We look for the biaxial strain in the (001) plane that brings the maximum zone-centre phonon frequency without LO shift of Sn (diamond) to 187 cm⁻¹, allowing a tolerance of 1 cm⁻¹. The calculations use PBEsol in the unnamed code. Since calculations could be done at -3, -1.5, 0, +1.5 and +3 % only, the question must be answered among these values.

We begin at 0 % and obtain 182 cm⁻¹. This is too low, and a single run does not tell us which way to move, so a second run is made at -3 %. It gives 192 cm⁻¹. Drawing a straight line through the last two results, we expect the target near -1.5 %. We therefore run at -1.5 %, the closest available setting, and obtain 187 cm⁻¹. This meets the target: at -1.5 % the result is 187 cm⁻¹, after three runs in all.